I search for the thickness of a film with (001) faces that brings the work function of NiSi (Pnma) to 4.516 eV ± 0.005 eV, calculating with r2SCAN in VASP 6.6.1. The settings I can compute are limited to 5.5, 8.3, 11 and 13.8 Å.

The first run, at 5.5 Å, gives 4.303 eV. My first run used the setting at one end of the range, and its result came out too low. That leaves only settings on one side, so I ran 11 Å next, which gives 4.501 eV. Since the last step helped but did not suffice, I go further, to 13.8 Å, and obtain 4.513 eV. The value is close enough to 4.516 eV, so I end the search after three runs.